## Screening crystals of space group R-3m by elastic constant C33

Using PBE in GPAW 26.7.0, I calculated the elastic constant C33 for one candidate at a time, to find which of 8 crystals of space group R-3m reaches 28.02 GPa within 3.00 GPa. The table below lists the mean nearest-neighbour distance of each candidate, as known from earlier calculations.

| candidate | mean nearest-neighbour distance (Å) |
|---|---|
| CaPbF4 | 2.426 |
| Cs2HF | 3.109 |
| RbLaCl4 | 2.944 |
| SrPbF4 | 2.548 |
| SrMgS2 | 2.767 |
| Pb2TeSe | 3.157 |
| BaPbF4 | 2.613 |
| K2HCl | 2.981 |

Among crystals of space group R-3m, a larger mean nearest-neighbour distance has mostly gone together with a lower elastic constant C33 in earlier results, and this guided the search.

1. The search began with SrPbF4, which gave 96.40 GPa.
2. To bring the value down, the next crystal needed a larger mean nearest-neighbour distance. I took K2HCl, with 2.981 Å, and the result was 26.35 GPa.

This is the crystal I was looking for, so the search ends here.